Here the question is which crystal among 9 crystals of space group I4/mmm that contain zinc reaches a longitudinal speed of sound of 4.87 km/s, within 0.10 km/s. We calculate the longitudinal speed of sound candidate by candidate with PET-OMAD-S in UPET. The following table shows the volume per atom for each candidate, as obtained in earlier calculations.

\begin{tabular}{lr}
\hline
candidate & volume per atom (Å³) \\
\hline
ZnPb3Se2S2 & 24.9 \\
Sr2ZnN2 & 18.5 \\
Ca2ZnN2 & 15.6 \\
SrZn2Ag2 & 20.8 \\
Ca2ZnH6 & 9.6 \\
BaZn2P2 & 20.5 \\
Ti2Zn5Ir & 14.2 \\
ZnSn4Te5 & 29.3 \\
Zn2Pd3 & 13.9 \\
\hline
\end{tabular}

We can guide the search with a trend seen in earlier results for crystals of space group I4/mmm that contain zinc: where the volume per atom is larger, the longitudinal speed of sound is mostly lower.

1. Our first choice is Ca2ZnN2. Its longitudinal speed of sound is 6.16 km/s.
2. Because the value is above the target, we look for a larger volume per atom and take ZnPb3Se2S2 (24.9 Å³). Its result is 3.32 km/s.
3. From the last two results, a linear estimate gives a volume per atom of roughly 19.8 Å³. Among the candidates left, BaZn2P2 is nearest with 20.5 Å³. The result is 4.41 km/s.
4. A straight line through the last two results puts the target at a volume per atom of about 18.6 Å³. Of the candidates left, Sr2ZnN2 is closest, at 18.5 Å³. It gives 4.99 km/s.

At this point the search comes to an end without finding the crystal it was meant to find. What we have learned so far, together with the guiding rule, narrows the expected volume per atom to the range from 18.5 Å³ to 20.5 Å³, but no candidate left untried has a value in that range. Of all the crystals computed, Sr2ZnN2 came closest, with 4.99 km/s.